Here are 11 crystals that contain zirconium. We want one whose volume per atom comes to 19.212 Å³, within 0.400 Å³. Candidates are calculated one after another with PBEsol in GPAW.

For every candidate, the mean atomic mass is already known:

| candidate | mean atomic mass (u) |
|---|---|
| ZrTiVN (P-6m2) | 51.0 |
| NaLaZr2O6 (P4/mmm) | 44.0 |
| ZrNbCN (P4/mmm) | 52.5 |
| ZrTiSi2Ge2 (F222) | 56.8 |
| SrZrAl2O6 (R32) | 32.9 |
| Zr2HfTiO8 (Amm2) | 44.7 |
| ZrRuSb (half-Heusler) | 104.7 |
| ZrPtSi (P4_222) | 104.8 |
| ZrTaW4N6 (P3m1) | 91.0 |
| ZrTi3V2N6 (Pmm2) | 35.1 |
| Zr2HfSiO8 (C222) | 43.1 |

In earlier results for crystals that contain zirconium, those with a higher mean atomic mass mostly had a larger volume per atom. This rule shapes which candidate comes next. Starting with ZrTiVN, we get 13.944 Å³. This is below the target. A candidate with a higher mean atomic mass should help, and ZrTaW4N6 has one, at 91.0 u. Its result is 10.335 Å³. The guide misleads here. The result for ZrTaW4N6 moved away from the target, showing that the mean atomic mass is not everything. We keep going. To raise the result, we selected a crystal with a higher mean atomic mass: ZrPtSi, at 104.8 u. Its calculation yields 19.030 Å³. It lies within the tolerance, so this is the crystal that was sought. The search took three runs.